To find which of 10 crystals that contain iodine reaches a band gap of 1.6 eV within 0.1 eV, the candidates are calculated one by one with r2SCAN in GPAW. From earlier calculations, the formation energy is available for every candidate. These values appear in the table that follows.

```
candidate     structure  formation energy (eV/atom)
Cs2AgBiI4Br2     I4/mmm                      −1.244
Hg2IF              I4mm                      −0.817
CsPbICl2         P4/mmm                      −1.601
CsSnIBrCl        P4/mmm                      −1.414
Ba2HI2F          P2_1/m                      −2.395
Sr2IBr3           P-6m2                      −2.232
Lu3C2I            P-3m1                      −0.914
Ca3AsI3           Pm-3m                      −1.784
K2PtI6            Fm-3m                      −1.035
Cs3Sb2I9          P-3m1                      −1.204
```

The choice of the next candidate draws on earlier results for crystals that contain iodine: there, a higher formation energy mostly accompanies a smaller band gap. A first calculation for Sr2IBr3 yields 3.6 eV. With the value too high, CsSnIBrCl follows, having a higher formation energy of −1.414 eV/atom. It gives 0.4 eV. Drawing a straight line through the last two results places the target near a formation energy of −1.721 eV/atom. The closest remaining candidate is Ca3AsI3, with −1.784 eV/atom, which yields 1.7 eV. With this result inside the tolerance, the search among crystals ends after three runs.